The question is which of 11 crystals that contain tantalum has a mean nearest-neighbour distance of 2.0165 Å, within 0.0300 Å. The mean nearest-neighbour distance is calculated for one candidate at a time with LAK in VASP 6.6.1.

Each candidate's mean atomic mass is already available and appears in the table below.

| candidate | structure | mean atomic mass (u) |
|---|---|---|
| TaPb2BiO6 | R-3 | 90 |
| TaNb2VO8 | Cmmm | 45 |
| Ta2VN3 | P-6 | 76 |
| TaWMoAs3 | R3 | 114 |
| ZrTa2SiC4 | P3m1 | 66 |
| TaNbSi2 | Pmmm | 83 |
| TaIr2 | P6_422 | 188 |
| ZrTaV2Ge2 | P4mm | 87 |
| Zr2HfTaSi4 | Pmm2 | 82 |
| HfTa2MoC4 | R3m | 86 |
| NdTaZnPbO6 | F-43m | 69 |

The choice is guided by earlier results for crystals that contain tantalum. In these, crystals with a higher mean atomic mass mostly also have a larger mean nearest-neighbour distance. The calculation for Ta2VN3, the first candidate, gives 2.0652 Å. The result is above the target. I turn to a crystal with a lower mean atomic mass, NdTaZnPbO6 (69 u), which gives 2.1602 Å. NdTaZnPbO6 does not follow the rule of thumb: its result moved away from the target. So mean atomic mass is not the whole story. The search goes on. Since the value is too high, a lower mean atomic mass is needed. TaNb2VO8 has 45 u and gives 2.0097 Å. That matches the target of 2.0165 Å, and the search stops after three runs.